This section finds the biaxial strain in the (0001) plane giving Sb2TeSeS (R3m) a mean nearest-neighbour distance of 2.8487 Å, within 0.0010 Å, using PBE+D3(BJ) calculations in VASP. The permitted settings are -0.75, 0, +0.75 and +1.5 %. No other values can be requested.

At +1.5 %, the first calculation yields 2.8695 Å.

+0.75 % is chosen next. The value so far is too high, and stretching a crystal usually moves its atoms apart. The run with +0.75 % gives 2.8624 Å.

The last two runs, joined by a straight line, give an estimate of -0.70 %. At -0.75 %, the nearest setting available, the result is 2.8490 Å.

The result matches 2.8487 Å within the tolerance. The search ends after three runs.